Here is the question. At which pressure does the band gap of SiO2 (P3_221) reach 6.0 eV, within 0.1 eV? We answer it with PBEsol calculations in VASP 6.6.1. Nothing between the listed points is computed. The available settings are 0, 4, 8 and 12 GPa.

The search begins at 0 GPa, which gives 5.7 eV. At the extreme setting used first, the computed value is too low. The remaining settings lie on a single side, and 4 GPa is taken next. It gives 6.0 eV. That is close enough to the target. The search took two runs.